The question here was which of the 8 crystals of space group P6_3/m reaches a band gap of 5.98 eV to within 0.20 eV. I used B3LYP in VASP 6.6.1 and calculated the candidates one after the other. For the geometry of each crystal I used structures relaxed earlier with PBEsol. For every candidate the mean atomic mass was known beforehand, as shown in the table.

```
candidate,mean atomic mass (u)
Sr3AlN3,47.41
Sr3InN3,59.96
Sn3N4,58.88
ScH3O3,13.71
YH3O3,19.99
Si3N4,20.04
InH3O3,23.69
Ge3N4,39.13
```

Since earlier results for crystals of space group P6_3/m show that a higher mean atomic mass mostly means a smaller band gap, I used the mean atomic mass to decide where to look next.

The search started with ScH3O3, whose band gap turned out to be 6.56 eV.

Because the result was too high, I looked for a higher mean atomic mass and chose YH3O3 at 19.99 u. I got 6.07 eV.

That meets the target of 5.98 eV within the tolerance, so this is the crystal I wanted, found after two runs.